The aim is an electron affinity of 4.9 eV (within 0.2 eV) among 11 films that contain iodine. r2SCAN calculations in VASP treat one candidate at a time.

Earlier calculations give the mean nearest-neighbour distance of each candidate, as listed below.

| candidate | crystal structure | film | mean nearest-neighbour distance (Å) |
|---|---|---|---|
| RbAuI3(100) | C2/m | 5.9 Å | 2.8382 |
| Ca2PI(11-20) | R-3m | 12.9 Å | 2.9091 |
| Cs2ZrI6(111) | Fm-3m | 20.0 Å | 3.1485 |
| KI(001) | – | 8 Å, K at the surface | 3.4440 |
| CsICl2(10-10) | R-3m | 7.2 Å | 2.7966 |
| Cs2IBr(110) | P4/mmm | 15.5 Å | 3.7761 |
| Cd2PI(11-20) | P3m1 | 4.3 Å | 2.5537 |
| Au4IN(100) | I-4m2 | 7.2 Å | 2.1737 |
| CsI3(001) | Pnma | 15.7 Å | 3.1541 |
| NaIO4(001) | I4_1/a | 5.9 Å | 1.8793 |
| CsI(001) | rock salt | 15.6 Å | 3.8671 |

Guided by earlier results for films that contain iodine, in which a larger mean nearest-neighbour distance mostly accompanies a smaller electron affinity, the search picks candidates accordingly.

First in line is Cd2PI(11-20), with an electron affinity of 3.3 eV. Next is NaIO4(001), whose mean nearest-neighbour distance of 1.8793 Å is smaller. Its result is 5.5 eV. Following a straight line through the last two results points to a mean nearest-neighbour distance of roughly 2.0632 Å. The nearest candidate, Au4IN(100) with 2.1737 Å, gives 3.7 eV. The search concluded without a match. Based on the results obtained and the rule guiding the selection, the desired crystal should have a mean nearest-neighbour distance between 1.8793 Å and 2.1737 Å, yet none of the remaining untried candidates falls within this range. The closest computed value, 5.5 eV, was found for NaIO4(001).